For Al6CuRu2 (C2/m), the question is which pressure brings the mean nearest-neighbour distance to 2.593 Å within 0.003 Å. Calculations with PBE in GPAW were used to find out. The calculations were limited to the settings 0, 2.5, 5 and 10 GPa. Any answer therefore refers to one of these values rather than to a point in between.

I started at 5 GPa, which gives 2.579 Å.
It is known that pressure usually brings the atoms closer together. As the result up to this point was too low, this pointed towards 0 GPa, which gave 2.607 Å.
A straight line through the last two runs reaches the target at about 2.5 GPa. The nearest available setting is 2.5 GPa, which gives 2.592 Å.
This is close enough to 2.593 Å to meet the tolerance, and so the search ended.